We look for a Young's modulus of 419 GPa, within 10 GPa, among 16 crystals of three elements. Each candidate gets its own PET-MAD-S 1.6 calculation in UPET 0.3.1. Earlier calculations give the volume per atom for each candidate. The values are listed below.

| candidate | structure | volume per atom (Å³) |
|---|---|---|
| ScTaC2 | R-3m | 11.77 |
| Si2As2O | Cmc2_1 | 20.36 |
| NbMo3N4 | C2/m | 10.22 |
| Sn4SeS7 | R3m | 24.01 |
| Ba3PdO4 | I4/mmm | 18.07 |
| ScVMo2 | P2/m | 16.18 |
| Ga2InSb3 | P3m1 | 30.95 |
| Ga2BSb3 | P3m1 | 25.08 |
| Hf2TiC3 | I4/mmm | 11.81 |
| Cd4HgTe5 | R3m | 35.27 |
| Y4Te2Se | R-3m | 29.24 |
| Zr2AlP | Pmn2_1 | 17.95 |
| Mg8Si3Ge | Pm-3m | 21.21 |
| Ga3SbN4 | Pm | 12.89 |
| Ga7As6P | R3 | 22.42 |
| BaSiGe | I4_1md | 26.91 |

Among crystals of three elements, those with a larger volume per atom mostly have a lower Young's modulus. We use this trend to choose the next candidate.

For the first candidate, BaSiGe, the Young's modulus is 62 GPa.

Since the result is too low, the next choice is NbMo3N4, with a smaller volume per atom of 10.22 Å³. The calculation gives 425 GPa.

Its result meets the target of 419 GPa. This crystal is the answer.